# The transverse speed of sound across crystals of space group I-4m2: a search for a set value

This search looks for a crystal with a transverse speed of sound of 1.5 km/s, within 0.1 km/s, among 11 crystals of space group I-4m2. Each candidate is calculated separately with rigid-ion Morse as implemented in LAMMPS.

The candidates and their volume per atom, known from earlier calculations, are as follows.

```
candidate,volume per atom (Å³)
ZrSi2SnO8,10.85
Zr2SiGeO8,11.37
TiSiO4,10.17
MgZn4O5,11.75
CaZn2O3,13.58
SiGeO4,9.58
TiSnO4,12.32
Mg2Zn3O5,11.84
SnSiO4,11.08
ZrTiO4,12.91
ZrSiGeSnO8,11.35
```

Among crystals of space group I-4m2, a larger volume per atom has in earlier results mostly gone with a lower transverse speed of sound, and the choice is made accordingly.

The first candidate is ZrTiO4, with a calculated transverse speed of sound of 4.2 km/s.

As the result lies above the target, CaZn2O3 is chosen next for its larger volume per atom of 13.58 Å³. It yields 1.5 km/s.

With this result the target of 1.5 km/s is met within the tolerance, and the search among the crystals ends here.